### The pressure at which PtSn (NiAs type) reaches a target lattice parameter a

For PtSn (NiAs type), we search for the pressure that brings the lattice parameter a to 4.1543 Å. A result within 0.0050 Å counts as a match. The method is LAK, and the program is VASP. Only the following settings are possible for the runs: 0, 2, 4 and 6 GPa.

The first run is at 4 GPa. It gives 4.1417 Å. The result was too low, so the setting had to change. From physics, pressure usually shortens the lattice parameters. This points to 0 GPa, which gave 4.1890 Å. Fitting a straight line to the last two runs, we expect the target at about 2.9 GPa. We run at 2 GPa, as close as we can get. The result is 4.1643 Å. Between 2 GPa and 4 GPa there is no other setting. The target of 4.1543 Å lies between their results, but neither is within the tolerance. The closest is 2 GPa, with 4.1643 Å. A linear estimate gives about 2.9 GPa.

Every run from the steps above appears in the table below, with the first run at the top.

```
pressure (GPa)   a (Å)
4               4.1417
0               4.1890
2               4.1643
```